At which pressure does the lattice parameter a of YSb (rock salt) come to 6.10 Å, within 0.01 Å? This is determined here with PBE calculations carried out in GPAW 26.7.0. For this question, the available settings are 0, 1.5, 3 and 4.5 GPa. Runs at any setting in between cannot be made.

Starting at 0 GPa, the calculation returns 6.20 Å.

So far the value is too high. Since pressure usually shortens the lattice parameters, the next setting should lie on the side that corrects this, and 1.5 GPa was chosen. It gave 6.15 Å.

A straight line through the last two results reaches the target at about 3.0 GPa. The nearest available setting is 3 GPa, which gives 6.10 Å.

The value now agrees with the target of 6.10 Å within the tolerance, and the search is complete after three runs.